Screening crystals of four elements by formation energy

This search looked for a formation energy of -0.3648 eV/atom, within 0.0900 eV/atom, among 16 crystals of four elements. The formation energy was computed candidate by candidate with PBE in Quantum ESPRESSO. Known values of the mean atomic mass for the candidates were as follows.

```
candidate   structure  mean atomic mass (u)
HfSiSn2O8        C2/m                  47.7
RbFeNiAs2       I-4m2                  70.0
InNiAu2Sn        P3m1                 137.2
YSc6InN8         C2/m                  36.6
ScZn2Ga3O8       R-3m                  36.6
TaCoCuIr         Pmmm                 123.9
HfTiPb2O6        Pmm2                  73.7
Al2Ga2InP5         Cm                  46.3
Hf6W6BiSb3         R3                 171.8
TiNbCN            R3m                  41.7
MgZnPbS3         Imm2                  65.5
GaSbTeS2         Imm2                  76.6
NiPtIr2Ge4         Pm                 116.1
HfNbCN         P4/mmm                  74.4
TaNb3B3C          R3m                  63.0
BaHfSiCl          R3m                  94.8
```

Earlier results for crystals of four elements showed that those with a higher mean atomic mass mostly had a higher formation energy. This trend guided the choice of candidates.

The first candidate was YSc6InN8, with a calculated formation energy of -1.5747 eV/atom. Since the value fell short of the target, GaSbTeS2 was chosen for its higher mean atomic mass of 76.6 u. Its result was -0.1837 eV/atom. A straight line through the last two results put the target at a mean atomic mass of about 71.4 u. Of the remaining candidates, RbFeNiAs2 came nearest (70.0 u) and gave -0.3356 eV/atom. This was the crystal sought, and the search for -0.3648 eV/atom ended after three runs.